A crystal with a density of states near the Fermi level of 0.543 states/eV per atom, within 0.020 states/eV per atom, was sought among 12 films that contain molybdenum. The density of states near the Fermi level was calculated for one candidate after another with PBE in Quantum ESPRESSO. Listed below is the mean nearest-neighbour distance of each candidate, taken from earlier calculations.

```json
[
  {"candidate": "NbMo2N3(11-20)", "crystal structure": "–", "film": "9 Å, Nb at the surface", "mean nearest-neighbour distance (Å)": 2.132},
  {"candidate": "Ta2ReW2Mo(010)", "crystal structure": "–", "film": "14 Å, Re at the surface", "mean nearest-neighbour distance (Å)": 2.705},
  {"candidate": "TiMo2N3(101)", "crystal structure": "–", "film": "8 Å, Ti at the surface", "mean nearest-neighbour distance (Å)": 1.957},
  {"candidate": "WMoN2(11-20)", "crystal structure": "P6_3/mmc", "film": "5.7 Å", "mean nearest-neighbour distance (Å)": 2.081},
  {"candidate": "FeMo2(001)", "crystal structure": "Fmmm", "film": "19.3 Å", "mean nearest-neighbour distance (Å)": 2.599},
  {"candidate": "WMo4(100)", "crystal structure": "C2/m", "film": "6.5 Å", "mean nearest-neighbour distance (Å)": 2.609},
  {"candidate": "W6Mo(11-20)", "crystal structure": "R-3", "film": "6.0 Å", "mean nearest-neighbour distance (Å)": 2.612},
  {"candidate": "Ta2WMo2(100)", "crystal structure": "C2/m", "film": "6.5 Å", "mean nearest-neighbour distance (Å)": 2.645},
  {"candidate": "RuW2Mo2(100)", "crystal structure": "–", "film": "13 Å, Ru at the surface", "mean nearest-neighbour distance (Å)": 2.614},
  {"candidate": "Ti3MoN2(100)", "crystal structure": "Imm2", "film": "4.2 Å", "mean nearest-neighbour distance (Å)": 2.042},
  {"candidate": "Mo5As4(110)", "crystal structure": "I4/m", "film": "6.8 Å", "mean nearest-neighbour distance (Å)": 2.563},
  {"candidate": "MoGe(10-10)", "crystal structure": "P6/mmm", "film": "6.2 Å", "mean nearest-neighbour distance (Å)": 2.585}
]
```

The candidates were chosen with the help of earlier results for films that contain molybdenum, in which a larger mean nearest-neighbour distance mostly goes together with a higher density of states near the Fermi level.

The search was started with W6Mo(11-20), which gave 1.059 states/eV per atom.

To bring the result down, Ti3MoN2(100) was taken next, as its mean nearest-neighbour distance of 2.042 Å is smaller. It gave 0.879 states/eV per atom.

Too high a result was obtained, and the next candidate, TiMo2N3(101), was picked for its smaller mean nearest-neighbour distance of 1.957 Å. Its result is 0.529 states/eV per atom.

This lies within the tolerance, and the search was stopped after three runs, with this crystal as the result.